At what pressure does the density of Ge2PbC (P3m1) reach 8.430 g/cm³, to within 0.030 g/cm³? We answer this with calculations using r2SCAN+rVV10 in VASP 6.6.1. We can carry out runs at 0, 2, 4 and 6 GPa and at no other settings.

Starting at 4 GPa, we find 8.259 g/cm³. So far the value is too low. Physics gives a clear hint here: pressure raises the density. Following that hint, we move to 6 GPa and obtain 8.425 g/cm³. This meets the tolerance, and no further runs are needed.